We ask at which biaxial strain in the (001) plane the mean nearest-neighbour distance of BaSn2PbO6 (I-42m) reaches 2.209 Å, within 0.002 Å, and answer with SevenNet-0 calculations in SevenNet 0.13.0. Runs are available at -3, -1.5, 0, +1.5 and +3 % and at no other setting.

The search begins at −3 %, which gives 2.199 Å.

It is known that stretching a crystal usually moves its atoms apart. As the present result is too low, the search continues with 0 % and finds 2.223 Å.

The linear estimate from the last two runs points to about −1.7 %, so we run at −1.5 %, the closest available setting. It yields 2.210 Å.

This falls inside the tolerance, and no further run is needed.